NaLaTi2O6 (I-42m): strain along [001] under uniaxial stress needed for a given volume per atom

For NaLaTi2O6 (I-42m), the question is which strain along [001] under uniaxial stress gives a volume per atom of 11.745 Å³ within 0.005 Å³. Each run is a PBE calculation in CP2K 2026.2. The entries for this crystal cover -2.25, -1.5, -0.75 and 0 % and no other settings.

A first calculation at −2.25 % yields 11.679 Å³. The value so far is too low. Since stretching a crystal usually gives it more volume, the next run uses −1.5 %, which gives 11.713 Å³. The last two results, joined by a straight line, point to about −0.79 %. At −0.75 %, the nearest setting, the result is 11.748 Å³. This is within the tolerance of the target, and the search ends after three runs.